We searched for the biaxial strain in the (0001) plane at which the minimum direct gap of WMo3Te7Se (P3m1) equals 0.82 eV to within 0.02 eV. All runs used r2SCAN+rVV10 as implemented in the unnamed plane-wave code. The calculations are limited to -1.5, -0.75, 0, +0.75 and +1.5 %.

The first run, at -0.75 %, gave 0.90 eV. The value was too high, but one run cannot show the direction. We therefore ran a second calculation at -1.5 % and obtained 0.99 eV. From the last two runs, a linear estimate puts the target at about -0.08 %. The run at the nearest setting, 0 %, yielded 0.82 eV. This lies within the tolerance of the target value. No further runs are needed.